In this example we search 10 crystals that contain magnesium for an elastic constant C13 of 69.99 GPa, allowing 2.00 GPa, and we calculate the elastic constant C13 of one candidate at a time with PET-OMat-S in UPET.

Each candidate's mean nearest-neighbour distance is already available from earlier calculations, and the table below sets these values out.

```
candidate          mean nearest-neighbour distance (Å)
Mg2Zn2TeS3 (P3m1)                               2.4544
Mg7CdTe2S6 (P3m1)                               2.5119
Mg4SiSn3P8 (P3m1)                               2.4206
Li2MgGe2Pb (R3m)                                2.7148
Mg3HgTe2S2 (P3m1)                               2.5967
CaMgSn2 (P4/mmm)                                3.2950
Mg2SiSnN4 (I-4)                                 1.8982
MgCdTe2 (P3m1)                                  2.8353
MgCoO2 (R3m)                                    1.9934
MgIrAs2 (R3m)                                   2.4252
```

For crystals that contain magnesium, earlier results suggest that the mean nearest-neighbour distance and the elastic constant C13 tend to move in opposite directions: a larger mean nearest-neighbour distance mostly comes with a lower elastic constant C13. This helps us choose among the candidates. For the first candidate, Mg4SiSn3P8, the elastic constant C13 comes to 27.13 GPa. Since the value is too low, the search turns to a smaller mean nearest-neighbour distance, choosing Mg2SiSnN4 (1.8982 Å). It gives 118.93 GPa. This is too high, so a crystal with a larger mean nearest-neighbour distance is chosen next: MgCoO2, with a mean nearest-neighbour distance of 1.9934 Å. It gives 71.09 GPa. Since this is within the tolerance of the target, this crystal is the one we were looking for.